I looked for the biaxial strain in the (001) plane that brings the Fermi velocity of LiAu3 (I4/mmm) to 10.51 ×10⁵ m/s, within 0.04 ×10⁵ m/s, using WC in SIESTA. Only 0, +0.75, +1.5 and +2.25 % are available as settings for the runs, so intermediate values can't be checked directly.

The first run, at 0 %, gives 11.32 ×10⁵ m/s. Since the first run used an extreme setting and its value was too high, the search can only move one way from there. The next run, with +0.75 %, gave 11.04 ×10⁵ m/s. Going by a straight line through the previous two points, the target should be near +2.17 %. At +2.25 %, the nearest setting on offer, the result is 10.52 ×10⁵ m/s. This one is inside the tolerance, which ends the search.

For reference, this table lists every run from above in the order they were done.

```
strain (%)  mean Fermi velocity (×10⁵ m/s)
0                                    11.32
0.75                                 11.04
2.25                                 10.52
```